**A target effective hole mass among crystals of four elements**

We search 13 crystals of four elements for one with an effective hole mass of 1.584 mₑ, within 0.060 mₑ. One candidate at a time is calculated with LDA in VASP 6.6.1.

The table below lists the band gap for each candidate. These values come from earlier calculations.

| candidate | structure | band gap (eV) |
|---|---|---|
| Mg4Si3GeN8 | P1 | 3.9 |
| Ga4TeSe2S | P3m1 | 0.5 |
| MgZrTlIr | F-43m | 0.7 |
| Y6AlGaN8 | C2/m | 0.4 |
| NbAlPb2O6 | P4/mmm | 0.7 |
| Zn4Si3GeAs8 | P-4 | 0.7 |
| Hf2TeSO2 | P2_1 | 1.7 |
| NaLiTa2O6 | Cmmm | 2.3 |
| ZrSn2Pb3O9 | P4/mmm | 2.2 |
| YScAl2N4 | Pmmm | 0.5 |
| ZnAlBiS4 | I-4 | 1.1 |
| Mg2Zn3CdO6 | Cm | 1.0 |
| NaLiZn3Te4 | F-43m | 1.2 |

The choice is guided by earlier results for crystals of four elements. In these, the crystals with a larger band gap mostly also have a larger effective hole mass.

We start with Zn4Si3GeAs8, which gives 0.133 mₑ. This is too low, so the next candidate should have a larger band gap. We take Mg4Si3GeN8, whose band gap is 3.9 eV. It gives 1.536 mₑ. The result lies within the tolerance around the target, which makes this crystal the answer to the search.